Finding a crystal with a wanted band gap among crystals that contain zirconium

The question here is which of 12 crystals that contain zirconium has a band gap of 3.75 eV, within 0.20 eV. The band gap is calculated one candidate at a time with PBE in Quantum ESPRESSO. The following table shows the mean nearest-neighbour distance of the candidates, which is known from earlier calculations.

\begin{tabular}{lrr}
\hline
candidate & structure & mean nearest-neighbour distance (Å) \\
\hline
ZrGeO4 & Pmn2\_1 & 1.96 \\
ZrNbO4 & Pc & 2.08 \\
MgZrN2 & R-3m & 2.25 \\
ZrTiZn2O6 & C2/m & 1.96 \\
ZrHfNi6 & P-6m2 & 2.53 \\
ZrHfTi2Se8 & Pm & 2.63 \\
Zr2CS & P6\_3/mmc & 2.42 \\
ZrTiSi4 & F222 & 2.61 \\
ZrSO5 & Pnma & 1.61 \\
Zr3HfS8 & P-4m2 & 2.55 \\
ZrO2 & Pca2\_1 & 2.08 \\
ZrTaC2 & P2/m & 2.27 \\
\hline
\end{tabular}

Among crystals that contain zirconium, the band gap has mostly been found to decrease as the mean nearest-neighbour distance becomes larger in earlier results, so this helped decide which candidate to try next.

1. The first candidate is ZrTiZn2O6, and its band gap comes out as 2.29 eV.
2. The value is too low. The next choice is therefore ZrSO5, which has a smaller mean nearest-neighbour distance of 1.61 Å, and its result is 3.77 eV.

This result is close enough to the target of 3.75 eV, so the search ends with this crystal after two runs.